Goal: find which of 11 crystals of three elements comes to a density of 7.17 g/cm³, within 0.20 g/cm³. I ran WC in SIESTA 5.4.2, one candidate after another.

I had the mean atomic mass for every candidate beforehand. Here it is:

```
candidate                  mean atomic mass (u)
TiTaC2 (R-3m)                                63
HfTi3S8 (Cmmm)                               48
RbNaO (P4/nmm)                               41
SrCrO3 (cubic perovskite)                    38
HfSiC2 (P3m1)                                58
ZnHg3Se4 (P3m1)                             123
Hf2SiC (Imm2)                                99
Ga4SbP3 (Amm2)                               62
Zr2HfN3 (P2_1/m)                             67
Zr2InC (P6_3/mmc)                            77
MgAuSn (half-Heusler)                       113
```

In earlier results for crystals of three elements, the density is mostly higher when the mean atomic mass is higher. This trend guides the choice.

The first candidate is Ga4SbP3, and its density comes out as 4.55 g/cm³.

That is too low, so next is a crystal with a higher mean atomic mass: Hf2SiC, with 99 u. It gives 11.48 g/cm³.

The linear estimate from the last two points gives a mean atomic mass of about 76 u. Of the remaining crystals, Zr2InC comes closest at 77 u, with 7.11 g/cm³.

This crystal is the match, and the search is finished after three runs.